The aim is to find the pressure at which LiTaO3 (R3c) has a volume per atom of 10.46 Å³ to within 0.03 Å³. Each run is an r2SCAN calculation in the unnamed code. Runs are restricted to -1, 0, 0.9, 4.5, 15 and 22.5 GPa, with no intermediate settings possible.

The search begins at 22.5 GPa, with a result of 9.24 Å³.

The search moves to 0.9 GPa, because the value is too low and pressure lowers the volume per atom. The result there is 10.44 Å³.

The tolerance is met, and the search concludes.